Matching a target minimum direct gap within sheets that contain hafnium

Looking among 15 sheets that contain hafnium for a minimum direct gap of 0.799 eV within 0.100 eV. Minimum direct gap is calculated for one candidate at a time, with PBE+D3(BJ) in VASP. Earlier calculations give the mean nearest-neighbour distance of each candidate:

| candidate | form | mean nearest-neighbour distance (Å) |
|---|---|---|
| HfSn3Se4S4 | single layer | 2.619 |
| Hf2SnS6 | 2 layers | 2.524 |
| ZrHf3N4Cl4 | single layer | 2.319 |
| ZrHfSeS5 | single layer | 2.382 |
| Hf2TiS6 | single layer | 2.476 |
| HfCdCl6 | 3 layers | 2.484 |
| Hf2IBrN2 | single layer | 2.416 |
| ZrHf4S10 | single layer | 2.541 |
| ZrHfTeO3 | 2 layers | 2.176 |
| HfSnS4 | single layer | 2.551 |
| HfPtSe3S | 4 layers | 2.511 |
| HfPt3Se8 | 2 layers | 2.535 |
| HfIN | single layer | 2.443 |
| HfTiAs2Br2 | 2 layers | 2.592 |
| ZrHfO4 | 2 layers | 2.101 |

The choice is guided by earlier results for sheets that contain hafnium: where the mean nearest-neighbour distance is larger, the minimum direct gap is mostly smaller.

Run 1 is ZrHfTeO3, with minimum direct gap at 1.336 eV.

The result is too high, so ZrHfSeS5 follows, its mean nearest-neighbour distance larger at 2.382 Å. Result 0.923 eV.

By a straight line through the last two points, the target lies near 2.444 Å in mean nearest-neighbour distance. HfIN (2.443 Å) is nearest and gives 2.166 eV.

The result for HfIN goes the wrong way. Mean nearest-neighbour distance does not decide everything. Search goes on. To bring the result down, HfSn3Se4S4 was tried, having a larger mean nearest-neighbour distance of 2.619 Å. It gives 0.868 eV.

That meets the target. The search ends with this crystal after four runs.